The aim is to find the biaxial strain in the (001) plane that gives Al2Mo (P4/mmm) a maximum zone-centre phonon frequency without LO shift of 396 cm⁻¹, within 2 cm⁻¹. This is worked out with a series of calculations using PET-OMat-S in UPET. Results can be obtained for -1.5, -0.75, 0, +0.75 and +1.5 % and nothing in between.

We start at 0 % and get 379 cm⁻¹. It is too low so far, but one run alone cannot tell us which way to move. A second run at -1.5 % gives 396 cm⁻¹. At -1.5 % the value is 396 cm⁻¹, close enough to 396 cm⁻¹. The search took two runs.